# Cs6Br4O (R-3c): density controlled by biaxial strain in the (10-10) plane

The density of Cs6Br4O (R-3c) is to be brought to 4.158 g/cm³, within 0.008 g/cm³, by varying the biaxial strain in the (10-10) plane. Each run is a PET-OMAD-S calculation in UPET. Only the settings -2.25, -1.5, -0.75 and 0 % are available for runs.

First run: 0 %, giving 4.142 g/cm³.

So far the value is too low, and stretching a crystal usually lowers its density. Hence the next run uses -0.75 %. Result: 4.180 g/cm³.

Neither -0.75 % nor 0 %, which are neighbours, gives a result within the tolerance of the target, although 4.158 g/cm³ lies between their results. The best is 0 % at 4.142 g/cm³. Interpolating linearly gives about -0.32 % for the target.